**Picking a crystal from crystals that contain gallium by its band gap**

Using r2SCAN+D3(BJ) in VASP, we calculate the band gap of 11 crystals that contain gallium one by one until a value of 0.489 eV, within 0.040 eV, turns up. These calculations start from structures that had already been relaxed with PBE.

Here are the candidates with their known mean atomic masses:

```
candidate,structure,mean atomic mass (u)
Ga3In4Sb7,R3m,109
Ga3In4P7,R3m,63
ZnGa2Te4,Aem2,102
AlGaBiSb,R3m,107
Ga2InAs3,Imm2,80
Al2Ga3Sb5,I-4m2,87
AlGa3InAs5,Imm2,73
Al3GaSb3As,R3m,74
AlGaSbAs,R3m,73
GaInS3,Cm,56
Ga3In4As7,R3m,85
```

Among crystals that contain gallium, a higher mean atomic mass has mostly gone with a smaller band gap in earlier results, and this guides which candidate we try. For AlGa3InAs5, the first crystal calculated, the band gap is 0.646 eV. The last value is too high. A higher mean atomic mass points to Ga2InAs3, at 80 u, which gives 0.223 eV. From the last two results, a linear estimate places the target at a mean atomic mass of about 76 u. Among the candidates left, Al3GaSb3As with 74 u is nearest. It gives 0.464 eV. The value is within the tolerance, so the search ends with this crystal after three runs.